### Biaxial strain in the (0001) plane as a control parameter for the mean nearest-neighbour distance of GaIn2Te2Se (P3m1)

This section describes a search for the biaxial strain in the (0001) plane that brings the mean nearest-neighbour distance of GaIn2Te2Se (P3m1) to 2.895 Å, with a tolerance of 0.002 Å. All runs use PBEsol in VASP. Only the settings -4.5, -3, -1.5 and 0 % are available for runs.

The first run is made at 0 % and gives 2.935 Å. The next setting is -1.5 %, since the value so far is too high and stretching a crystal usually moves its atoms apart. The run with -1.5 % returns 2.923 Å.

From a linear estimate based on the last two results, the target is expected near -5.0 %. The closest setting that can be used is -4.5 %, where 2.895 Å is obtained. This result is accepted as within the tolerance, and the search is concluded.